## The band gap as a criterion for choosing among crystals of space group R3m

The task is to find a crystal with a band gap of 2.02 eV, within 0.09 eV, among 11 crystals of space group R3m. Each candidate is calculated separately with r2SCAN+D3(BJ) in the unnamed code. The table below lists the mean nearest-neighbour distance of each candidate, as known from earlier calculations.

```
candidate   mean nearest-neighbour distance (Å)
Al4GaP5                                    2.36
InN                                        2.16
HfTiGe                                     2.54
Si4GeC5                                    1.89
GaN                                        1.94
BeHg4Te4Se                                 2.66
NbTeS                                      2.58
TaSe2                                      2.59
InSbTeSe2                                  2.83
Al3Ga2As5                                  2.44
AlN                                        1.88
```

Among crystals of space group R3m, a larger mean nearest-neighbour distance has in earlier results mostly gone together with a smaller band gap. The search draws on this tendency. For BeHg4Te4Se, the first candidate, the calculation yields 0.00 eV. The result falls short of the target. We therefore turn to InN, whose mean nearest-neighbour distance of 2.16 Å is smaller. Its value is 0.00 eV. Since the value is too low, the next candidate should have a smaller mean nearest-neighbour distance. For Si4GeC5 (1.89 Å), the result is 2.07 eV. The tolerance is satisfied. The search ends with this crystal.